Finding the biaxial strain in the (0001) plane that sets the mean nearest-neighbour distance of ZnS (P6_3mc)

The mean nearest-neighbour distance of ZnS (P6_3mc) should come to 2.3427 Å, give or take 0.0020 Å. We vary the biaxial strain in the (0001) plane and compute the mean nearest-neighbour distance with PBE in VASP 6.6.1. We can only run the calculations at -1.6, -0.8, 0, +0.8 and +1.6 %.

A first calculation at 0 % returns 2.3579 Å.
The current value is too high, and stretching a crystal usually moves its atoms apart. We therefore try -1.6 % and get 2.3366 Å.
The linear estimate is about -1.14 %. We use -0.8 %, the nearest setting, and obtain 2.3469 Å.
Neighbouring settings -1.6 % and -0.8 % bracket the target of 2.3427 Å. Neither result is close enough. The nearer one is -0.8 %, with 2.3469 Å. A straight line between them meets the target at about -1.13 %.

All runs described above are listed here in order.

```
strain (%)  mean nearest-neighbour distance (Å)
0                                        2.3579
-1.6                                     2.3366
-0.8                                     2.3469
```